The aim of this series is to determine at which biaxial strain in the (001) plane the band gap of MgZn6O7 (Imm2) reaches 1.100 eV, within 0.002 eV. Calculations with PBE+D3(BJ) in SIESTA are used to answer this. Only the settings 0, +1, +2 and +3 % are open to calculation in the present work.

The initial run was made at 0 % and produced 1.103 eV. The first run used the setting at one end of the range, and its value came out too high. That leaves only the settings on one side, so +2 % is tried next. It gives 1.055 eV. The target is bracketed by the runs at 0 % and +2 %. An intermediate setting, +1 %, gives 1.099 eV. This lies within the tolerance of the target, and the search is concluded after three runs. Between the runs, an interpolation places the exact value of 1.100 eV at about +0.75 %.